For YSc4Al2N7 (R3m), the question is what pressure gives a density of 4.81 g/cm³, within 0.02 g/cm³. Runs at different settings were calculated in VASP 6.6.1 with PBE. Only a fixed set of settings is available for the runs, namely 0, 4, 8, 12 and 16 GPa.

The search starts at 0 GPa, where the result is 4.49 g/cm³. Because pressure raises the density, and the value at this point is too low, it makes sense to move to 4 GPa. This run gave 4.58 g/cm³. The last two results suggest, using a straight line, that the target lies at about 14.2 GPa. The run at 16 GPa, the nearest available setting, gives 4.82 g/cm³. With this value inside the tolerance, the search is finished.